The aim is to find the pressure that brings the mean nearest-neighbour distance of GeBi3SbTe7 (P3m1) to 3.01 Å, within 0.01 Å. We answer this with rev-vdW-DF2 in Quantum ESPRESSO. The available settings are limited to 0, 1, 2 and 4 GPa.

Our starting point is 0 GPa, with a result of 3.06 Å.

The current value is too high. Since pressure usually brings the atoms closer together, the next run uses 1 GPa and gives 3.05 Å.

The last two runs define a straight line that meets the target at about 5.0 GPa. We therefore calculate at 4 GPa, the nearest option, which gives 3.01 Å.

The result meets the target of 3.01 Å within the tolerance, so the search stops after three runs.

The following table collects every run from this section, in the order of execution.

```
pressure (GPa)  mean nearest-neighbour distance (Å)
0                                              3.06
1                                              3.05
4                                              3.01
```